Adjustment of the transverse speed of sound of InAs (zinc blende) by variation of the share of In replaced by Al

It is to be determined at which share of In replaced by Al a transverse speed of sound of 2.483 km/s ± 0.050 km/s is obtained for InAs (zinc blende). PET-OMAD-S calculations are run in UPET for this. Runs can be performed at the following settings only: 0, 25, 50, 75 and 100 %.

The search is started at 75 %, where 2.736 km/s results.
The value is too high. Since the direction is not yet known, 25 % is tried next, and 2.265 km/s is obtained.
The linear estimate from the last two runs is about 48 %. At 50 %, the closest setting available, 2.457 km/s is obtained.
The result lies close enough to the target, and no further runs are needed. In total, three runs were made.